At which share of Sb replaced by As does the volume per atom of Sb2Se3 (Pnma) reach 26.282 Å³, within 0.200 Å³? Calculations with rev-vdW-DF2 in VASP answer the question. Calculations are available only at 0, 37.5, 62.5, 75 and 100 %.

Starting at 0 %, the result is 27.358 Å³.

The search began at the end of the range of settings, where the result came out too high. This leaves settings on one side only. With 37.5 % the calculation gives 26.387 Å³.

The search ends at 37.5 %, where the value of 26.387 Å³ meets the target, after two runs.